At which pressure does the minimum direct gap of H4C8N (P-1) reach 2.5 eV, within 0.1 eV? Calculations with DD-PBE0 in VASP 6.6.1 answer this question. The crystal structures were relaxed with HSE06+D3 before these calculations. At present, runs can be set up at 0, 1, 2, 3 and 4 GPa only.

With the first setting, 2 GPa, the value is 2.8 eV.

The result exceeds the target. To find which way to move, a second run is made at 1 GPa, with 3.0 eV.

As the last step led away from the target, 4 GPa is tried next, giving 2.5 eV.

With this, the search is complete after three runs.